Target: a lattice parameter a of 8.2130 Å for InSbS4 (Cmmm), to within 0.0200 Å, by varying the pressure. Calculations were done with PET-OMAD-S in UPET. We can carry out calculations at 0, 2, 4, 6 and 8 GPa, and at no other settings.

A first calculation at 0 GPa yields 8.3148 Å.
The current value is too high. As pressure usually shortens the lattice parameters, 4 GPa is the sensible next step, and it gives 8.1245 Å.
From the last two runs, a linear estimate gives roughly 2.1 GPa. The run at 2 GPa, the closest available, yields 8.2117 Å.
That is within the tolerance of the target, so the search stops here.

All runs are collected in the following table, in the order in which they were performed.

```
pressure (GPa),a (Å)
0,8.3148
4,8.1245
2,8.2117
```